At what biaxial strain in the (010) plane does the in-plane stress of MgCd3Se2S2 (Amm2) come to -1.099 GPa, within 0.200 GPa? To find out, calculations were run with PBEsol in GPAW. Calculations are available only at the settings -2.4, -1.2, +1.2 and +2.4 %.

A first calculation at +2.4 % gives a value of 2.017 GPa. The value so far is too high. Since more stretching needs more tensile stress, the next run used +1.2 %, which gave 1.002 GPa. A straight line fitted to the previous two runs crosses the target at about -1.3 %. The next calculation uses the closest available setting, -1.2 %, and yields -0.972 GPa. This is close enough to the target of -1.099 GPa, and the search stops.